# Screening crystals that contain indium to match a target elastic constant C11

Which of 10 crystals that contain indium had an elastic constant C11 of 127.0 GPa, within 10.0 GPa? To find out, we calculated the elastic constant C11 of one candidate at a time, using PET-MAD-S 1.6 in UPET. For each candidate, the formation energy was available from earlier calculations, and we gathered these values into the table below.

| candidate | structure | formation energy (eV/atom) |
|---|---|---|
| LiInTe2 | P3m1 | -0.729 |
| ScInN2 | P-3m1 | -1.081 |
| AlInSbN | P3m1 | -0.107 |
| GaInP2 | P3m1 | -0.402 |
| ScAlIn4As2N4 | P3m1 | -0.342 |
| Ga2InSb2P | I-4m2 | -0.227 |
| Ga6InSb7 | R3m | -0.227 |
| Sc3In2N5 | I4/mmm | -1.286 |
| InAs | zinc blende | -0.378 |
| InF3 | ReO3 type | -2.797 |

Among crystals that contain indium, a higher formation energy had mostly gone together with a lower elastic constant C11 in earlier results. This pattern helped us decide which candidate to try.

1. As the first candidate we took Ga2InSb2P. The result was 94.4 GPa.
2. This was too low, so next we chose a crystal with a lower formation energy: GaInP2, whose formation energy is -0.402 eV/atom. It gave 123.3 GPa.

That was close enough, and we had found the crystal we were after.